Search among crystals of four elements for a given electronic permittivity

The task is to find which of 12 crystals of four elements has an electronic permittivity of 5.8, within 0.1. Single-candidate runs with r2SCAN in the unnamed plane-wave code are used. The candidates and their minimum direct gap, taken from earlier calculations:

```
candidate          minimum direct gap (eV)
BeCdSeS (Pmm2)                        2.04
Sr2ZnWO6 (I4/m)                       3.65
BaYSe2F (P4/mmm)                      2.23
ScAlGa2N4 (P-42m)                     3.36
Na2BeSnS4 (I-4)                       2.90
BaCaHf2O6 (Amm2)                      4.58
Sr4TiSnO8 (C2/m)                      3.67
Sc2AlInO6 (R3)                        4.59
Ca2ZnWO6 (I4/m)                       3.46
Al5GaAs3P3 (P3m1)                     1.99
La2MgTiO6 (R-3)                       3.77
Mg2SiSnN4 (I-4)                       2.96
```

Trend for crystals of four elements from earlier results: larger minimum direct gap, mostly lower electronic permittivity. The search follows this trend. The first candidate is Al5GaAs3P3. Its electronic permittivity comes out as 8.1. This is too high, so a crystal with a larger minimum direct gap is next: La2MgTiO6, with a minimum direct gap of 3.77 eV. It gives 4.9. Linear estimate from the last two points: target at a minimum direct gap of about 3.27 eV. Closest remaining candidate: ScAlGa2N4, at 3.36 eV. Result: 5.5. The straight line through the two latest results reaches the target near a minimum direct gap of 3.15 eV. The nearest candidate left is Mg2SiSnN4, at 2.96 eV, which gives 4.8. For Mg2SiSnN4 the value departs from the target despite its minimum direct gap. Factors other than minimum direct gap play a role, and the search goes on. Since the result falls short of the target, the search turns to BeCdSeS, whose minimum direct gap is smaller, at 2.04 eV. Its result is 5.8. This is within the tolerance of the target, so this crystal is the one sought.